Out of 8 crystals that contain tin, I want one whose density comes to 7.04 g/cm³ within 0.10 g/cm³. The calculations use PBE in Quantum ESPRESSO, and I do them for one candidate at a time. The mean atomic mass is already known for every candidate and is listed below.

```
candidate           mean atomic mass (u)
Si4GeSn3 (Cm)                         68
ZrGe2Sn (P3m1)                        89
SiSn (P2/c)                           73
PbSnS2 (R-3m)                         98
SnS2O6 (Pa-3)                         31
SnPbTe2 (P4/mmm)                     145
HfGe2SnO6 (P4/mmm)                    54
Mg2Sn (P6_3/mmc)                      56
```

For crystals that contain tin, earlier results link a higher mean atomic mass to a higher density in most cases. That guided which candidate I took. Starting with HfGe2SnO6, I obtain a density of 6.57 g/cm³. Since the result is below the target, I picked a crystal with a higher mean atomic mass: Si4GeSn3, at 68 u. It gives 4.28 g/cm³. Contrary to the rule, Si4GeSn3 ends up further from the target. Mean atomic mass does not decide everything, and the search goes on. Since the result is below the target, I picked a crystal with a higher mean atomic mass: PbSnS2, at 98 u. It gives 6.23 g/cm³. The value lies below the target, which points to a higher mean atomic mass. The next candidate is SnPbTe2, with 145 u, and it yields 7.08 g/cm³. That is within tolerance of the target, so this is the crystal the search was for.